At which biaxial strain in the (110) plane does the volume per atom of TiN (rock salt) reach 10.019 Å³, within 0.030 Å³? We answer this with MEAM calculations in LAMMPS 22 Jul 2025. The workflow accepts only -1.5, 0, +1.5 and +3 % as settings, so the answer has to come from this list.

The first run, at 0 %, gives 9.609 Å³. With the value too low, we turn to +3 %, because stretching a crystal usually gives it more volume. This run gives 10.022 Å³. We reach the target with +3 %, which gives 10.022 Å³.